The question is at which pressure the density of MnPt3 (Cu3Au type) reaches 18.53 g/cm³, within 0.04 g/cm³. I answer it with PBEsol calculations in VASP 6.6.1. The available runs cover 0, 3, 6 and 12 GPa, with nothing in between.

At 6 GPa, the first run comes out at 18.73 g/cm³. At this point the result is too high, and pressure raises the density. That points to 0 GPa, and the run there gives 18.31 g/cm³. Going by a straight line through the last two points, the target lies at about 3.1 GPa. So I take 3 GPa, the nearest setting, which gives 18.53 g/cm³. That result is close enough to 18.53 g/cm³, and the search ends after three runs.